The question addressed here is at which biaxial strain in the (100) plane the density of LiZr2S4 (C2/m) reaches 3.992 g/cm³, within 0.010 g/cm³. It is answered by PBEsol calculations in Quantum ESPRESSO. The set of settings at which runs are possible is limited to -3.6, -2.4, -1.2 and 0 %.

The search begins at 0 %, where the value is 3.839 g/cm³.

The current value is too low. It is known that stretching a crystal usually lowers its density. The search therefore moves to -2.4 %, which yields 3.985 g/cm³. The target, 3.992 g/cm³, is thus reached within the tolerance after two runs.